## Selection by volume per atom from crystals that contain iridium

Candidates are taken from 15 crystals that contain iridium and calculated one by one with VASP at the r2SCAN level, until one has a volume per atom within 0.20 Å³ of 17.98 Å³. Mean atomic mass is already known for each candidate:

| candidate | structure | mean atomic mass (u) |
|---|---|---|
| NiIr | Cmmm | 125 |
| IrAs | NiAs type | 134 |
| CoNi2Ir3Si3 | P3m1 | 93 |
| Ba2IrO4 | I4/mmm | 76 |
| V3Ir | Pm-3n | 86 |
| Sr2IrO4 | I4/mmm | 62 |
| Co3IrSi3Ge | R3 | 66 |
| SrIr2 | cubic Laves | 157 |
| YIrC2 | Amm2 | 76 |
| TiNbIr6 | P-6m2 | 162 |
| NiIrGe | Amm2 | 108 |
| Ir4SiGe3 | Pm | 127 |
| LaCe2Ir9 | R3m | 179 |
| Pd4Ir4Si7Ge | Pm | 91 |
| Ti2CoIrSb2 | P-4m2 | 98 |

Trend used for selection, valid for crystals that contain iridium: a higher mean atomic mass usually goes with a larger volume per atom, according to earlier results. The first candidate is CoNi2Ir3Si3. Its volume per atom is 13.67 Å³. This is too low, so a crystal with a higher mean atomic mass is next: TiNbIr6, with 162 u. It gives 14.64 Å³. Since the value is below the target, LaCe2Ir9 is chosen for its higher mean atomic mass (179 u). Result: 18.10 Å³. The crystal sought has been found, after three runs.